At which biaxial strain in the (100) plane does the density of Al2NiCu (P4/mmm) come to 5.820 g/cm³, within 0.003 g/cm³? We answer this with PBE calculations in SIESTA. We can only run the calculation at -1, -0.5, 0, +0.5 and +1 %.

We start at 0 %, which gives 5.808 g/cm³. With the value too low at this point, the physics helps: stretching a crystal usually lowers its density. Following that, the next setting is -1 %, which gave 5.828 g/cm³. A straight line through the last two runs reaches the target at about -0.60 %. The nearest available setting is -0.5 %, which gives 5.820 g/cm³. That is inside the tolerance for a target of 5.820 g/cm³, so we stop after three runs.